**Adjusting the share of Te replaced by S to set the density of ZnTe (wurtzite)**

Let us ask at what share of Te replaced by S the density of ZnTe (wurtzite) equals 4.8 g/cm³, allowing a tolerance of 0.1 g/cm³. The answer comes from calculations with r2SCAN, made in VASP. For this question the available settings are 0, 16.7, 66.7, 83.3 and 100 %, and the answer must be drawn from among them.

At 100 %, the starting point, the result is 4.1 g/cm³. Because the opening run used a setting at the end of the range and fell short, every remaining candidate lies on a single side of it. We take 66.7 % next and obtain 4.8 g/cm³. That is within the tolerance, and the search stops here.